Search over biaxial strain in the (100) plane for a target volume per atom of Al2CoRu (P2_1)

I wanted to find the biaxial strain in the (100) plane at which the volume per atom of Al2CoRu (P2_1) reaches 13.179 Å³, within 0.030 Å³, using PET-OMAD-S calculations in UPET. Only the settings -1.5, 0, +1.5 and +3 % are open to me for calculations.

I started at 0 % and obtained 12.750 Å³. The value so far is too low. Since stretching a crystal usually gives it more volume, I moved to +1.5 %, which gave 12.968 Å³. From a straight line through the last two runs I expected the target near +3.0 %. The run at +3 %, the nearest setting, gave 13.178 Å³. The result lies within the tolerance of the target, so no further runs are needed.